### Tuning the lattice parameter b of Hf4CN3 (R-3m) by share of Hf replaced by Zr

Task: find the share of Hf replaced by Zr at which the lattice parameter b of Hf4CN3 (R-3m) reaches 3.234 Å, within 0.003 Å. Calculations with r2SCAN in VASP answer this. The available settings are 0, 37.5, 62.5, 87.5 and 100 %, and nothing in between can be run.

The first run, at 0 %, gives 3.216 Å.
Run one took an extreme setting and fell short. Settings on one side are all that is left. Trying 62.5 % gives 3.249 Å.
By a linear estimate, the target lies near 34 %. The next run uses the nearest setting, 37.5 %, and returns 3.235 Å.
Here the search ends, since the result is within the tolerance.